We ask which of 11 crystals of space group Pm has a formation energy of -1.477 eV/atom, within 0.100 eV/atom. We compute the formation energy for one candidate at a time with SevenNet-l3i5 in SevenNet. Known values of the mean nearest-neighbour distance, from earlier calculations, are listed for each candidate in the table.

```json
[
  {"candidate": "La8SeS7O4", "mean nearest-neighbour distance (Å)": 2.59},
  {"candidate": "Ti3MoSi4", "mean nearest-neighbour distance (Å)": 2.48},
  {"candidate": "YSc6GaN8", "mean nearest-neighbour distance (Å)": 2.21},
  {"candidate": "YSc6AlN8", "mean nearest-neighbour distance (Å)": 2.19},
  {"candidate": "YSc6InN8", "mean nearest-neighbour distance (Å)": 2.24},
  {"candidate": "Hf2Ti2Si3Ge", "mean nearest-neighbour distance (Å)": 2.55},
  {"candidate": "BaCdSeO", "mean nearest-neighbour distance (Å)": 2.46},
  {"candidate": "AlGa2In5Sb5P3", "mean nearest-neighbour distance (Å)": 2.60},
  {"candidate": "NiCu8Ag6Pt", "mean nearest-neighbour distance (Å)": 2.61},
  {"candidate": "Nb3Al3N8", "mean nearest-neighbour distance (Å)": 1.91},
  {"candidate": "La3LuO6", "mean nearest-neighbour distance (Å)": 2.29}
]
```

Among crystals of space group Pm, those with a larger mean nearest-neighbour distance mostly have a higher formation energy, according to earlier results. The search uses this trend. Ti3MoSi4 is calculated first. The result is -0.708 eV/atom. The value lies above the target, so we move to a smaller mean nearest-neighbour distance. La3LuO6 has 2.29 Å and gives -3.457 eV/atom. A linear estimate from the last two results suggests a mean nearest-neighbour distance near 2.43 Å. The closest remaining candidate is BaCdSeO, with 2.46 Å. Its result is -1.527 eV/atom. This crystal is therefore the one sought, and the search ends.